Dependence of the lattice parameter b of SiCO4 (Cmmm) on the pressure

This section determines the pressure that brings the lattice parameter b of SiCO4 (Cmmm) to 6.174 Å, to within 0.020 Å, using PBE+D3(BJ) as implemented in Quantum ESPRESSO. Calculations are available only at the settings 0, 2, 4 and 8 GPa.

The initial run is made at 0 GPa and gives 6.431 Å. The value so far is too high. Since pressure usually shortens the lattice parameters, the next run used 2 GPa, which gave 6.298 Å. From the last two runs, a linear estimate puts the target at roughly 3.9 GPa. At 4 GPa, the nearest setting available, the result is 6.186 Å. This meets the target of 6.174 Å within the tolerance, and the search concludes after three runs.